## Finding the share of Te replaced by S at which CdTe (zinc blende) reaches a target Young's modulus

At what share of Te replaced by S does CdTe (zinc blende) reach a Young's modulus of 41.5 GPa, within 0.5 GPa? Calculations with PET-OMat-S in UPET can answer that, as follows. Of all the settings one might want, only 0, 25, 50, 75 and 100 % can actually be computed.

At 0 % the result is 34.1 GPa. At an end of the range, the first value was too low. There is nothing further out to try, so the search steps inward to 50 %, where the value is 40.3 GPa. That moved in the right direction but not far enough. Going further, to 100 %, gives 49.8 GPa. The target lies between the results at 50 % and 100 %, so the next run is at 75 %, between the two. It gives 41.6 GPa. That is within tolerance of the target, so the search stops here. For reference, interpolation between the runs puts exactly 41.5 GPa at about 73.1 %.